For Ni2TeCS2 (P2_1) we ask which biaxial strain in the (001) plane gives a strain normal to the plane of 1.0 % within 0.1 %. The answer comes from a series of PET-OMat-S calculations carried out in UPET. We can only run the calculation at the following settings: -1, -0.5, +0.5 and +1 %.

We begin with +0.5 %, which gives -0.4 %.

The current value is too low, and since a crystal that is stretched in a plane usually gets thinner across it, we choose -0.5 % for the next run. It yields 0.5 %.

The linear estimate from the two latest results is about -1.06 %. The closest setting to that is -1 %, which gives 1.0 %.

This matches the target of 1.0 % within the tolerance, so the search stops after three runs.